Which of the 12 crystals that contain indium has a band gap of 0.34 eV, within 0.08 eV? We calculate the band gap of one candidate after another with optB88-vdW in SIESTA 5.4.2. Before these calculations, the structures were relaxed with PBEsol, which is not the method used for the values themselves. The following list gives the known mean atomic mass for all candidates.

```json
[
  {"candidate": "Ga2InAs3", "structure": "P3m1", "mean atomic mass (u)": 80},
  {"candidate": "GaIn4Sb5", "structure": "I-4", "mean atomic mass (u)": 114},
  {"candidate": "GaIn2N3", "structure": "P-3m1", "mean atomic mass (u)": 57},
  {"candidate": "Ga2InN3", "structure": "P3m1", "mean atomic mass (u)": 49},
  {"candidate": "MgGa3InCdO8", "structure": "R3m", "mean atomic mass (u)": 42},
  {"candidate": "Al6InAs2P5", "structure": "Imm2", "mean atomic mass (u)": 42},
  {"candidate": "AlGa2In3AsN5", "structure": "P3m1", "mean atomic mass (u)": 55},
  {"candidate": "Mg2AlIn3O8", "structure": "R-3m", "mean atomic mass (u)": 39},
  {"candidate": "YScInN3", "structure": "P3m1", "mean atomic mass (u)": 48},
  {"candidate": "AlGaIn2Sb2As2", "structure": "Pc", "mean atomic mass (u)": 90},
  {"candidate": "Sc3GaIn2N6", "structure": "C2/m", "mean atomic mass (u)": 43},
  {"candidate": "AlGa2In2P5", "structure": "Imm2", "mean atomic mass (u)": 55}
]
```

To decide which candidate to try, we rely on earlier results for crystals that contain indium, in which those with a higher mean atomic mass mostly have a smaller band gap.

Beginning with YScInN3, we find a band gap of 1.19 eV.

The value is too high. A higher mean atomic mass should help, so we take Ga2InAs3, whose mean atomic mass is 80 u, and obtain 0.00 eV.

That is too low, so the next candidate should have a lower mean atomic mass: GaIn2N3, with 57 u, which gives 0.31 eV.

With 0.31 eV, GaIn2N3 meets the target of 0.34 eV, and the search ends after three runs.